Screening crystals of two elements for a target density

The target was a density of 3.23 g/cm³, within 0.30 g/cm³, and the candidates were 16 crystals of two elements. I calculated them one at a time with PBE in the unnamed code.

I already had the mean atomic mass for all candidates:

```
candidate	structure	mean atomic mass (u)
P4C	I-4	27.18
Ga4O	Pm-3m	58.98
Fe2Pt	P6_3/mmc	102.26
SbSe3	R3m	89.67
TiB4	P-43m	18.22
Hf4Cl3	P4/mmm	117.19
TiRu2	P6/mmm	83.34
Na7Cl8	Fm-3m	29.64
BiO5	R-3m	48.16
Pd4B	P4/mmm	87.30
Mo2Ge	P4/mmm	88.18
TiB2	P4/mmm	23.16
AlCu6	P6_3/m	58.32
CuF3	ReO3 type	30.13
Ca3As	P6_3/mmc	48.79
WF2	CdI2 type	73.95
```

I relied on a trend seen in earlier results for crystals of two elements: a higher mean atomic mass mostly came with a higher density.

The search began with AlCu6, for which I got 7.91 g/cm³. Since the value was too high, I went for TiB4, with a lower mean atomic mass of 18.22 u. It came out at 2.87 g/cm³. Joining the last two results with a straight line gave about 21.08 u for the mean atomic mass needed. I picked TiB2 (23.16 u), the nearest one left, and got 3.20 g/cm³. Since that was close enough to 3.23 g/cm³, this crystal was the one sought.